For W2MoSeS5 (single layer), a band gap of 2.317 eV is targeted, with a tolerance of 0.006 eV. The strain along a shortest lattice vector under uniaxial stress is varied, and each setting is calculated with GLLB-SC in GPAW. Each crystal structure had first been relaxed using PBEsol. Each calculation must use one of the settings -1, -0.5, 0, +0.5 and +1 %. Settings outside this list are not available.

Starting at 0 %, the calculation returns 2.369 eV.
Since the value is too high and one run gives no direction, the next run is at -1 %. It yields 2.431 eV.
A linear estimate from the last two results points to about +0.84 %. The run at +1 %, the closest available setting, gives 2.305 eV.
The runs at 0 % and +1 % enclose the target. The intermediate setting +0.5 % gives 2.337 eV.
The target of 2.317 eV is not reached within the tolerance by any available setting. It lies between the results for +0.5 % and +1 %, which are neighbours in the range. The result for +1 % is nearer, at 2.305 eV. A linear estimate puts the target at about +0.81 %.

The table below lists every run described above, in the order in which it was made.

| strain (%) | band gap (eV) |
|---|---|
| 0 | 2.369 |
| -1 | 2.431 |
| 1 | 2.305 |
| 0.5 | 2.337 |